Screening crystals of space group P-6m2 for their mean nearest-neighbour distance

The task here is to find, among 10 crystals of space group P-6m2, a crystal whose mean nearest-neighbour distance is 2.7448 Å within 0.0200 Å. Each candidate is calculated in turn with PBEsol in Quantum ESPRESSO 7.5. The table below gives the mean atomic mass of each candidate, which is known beforehand.

| candidate | mean atomic mass (u) |
|---|---|
| Y2Se2S | 74 |
| V2SeS | 53 |
| Y5AlP6 | 55 |
| ZrHfWC | 116 |
| BaTaSe2 | 119 |
| Nb2MoCN2 | 54 |
| CuSn4As3 | 95 |
| CuSi3 | 37 |
| Mg2ScSe3F | 50 |
| AlGaIn2O6 | 42 |

We know from earlier results that, within crystals of space group P-6m2, a higher mean atomic mass usually comes with a larger mean nearest-neighbour distance, and we let this guide the choice.

Starting with V2SeS, we obtain a mean nearest-neighbour distance of 2.3843 Å.

Since the value is too low, we choose CuSn4As3, which has a higher mean atomic mass of 95 u. The calculation yields 2.6956 Å.

Too low. Following the rule of thumb, we move to a higher mean atomic mass and calculate ZrHfWC (116 u), which gives 2.3945 Å.

Here the rule of thumb fails, since ZrHfWC lies further from the target than before. Other factors besides the mean atomic mass play a part, and the search continues. Since the value is too low, we choose BaTaSe2, which has a higher mean atomic mass of 119 u. The calculation yields 2.7431 Å.

This value lies within the tolerance of the target, so this crystal is the one we were looking for.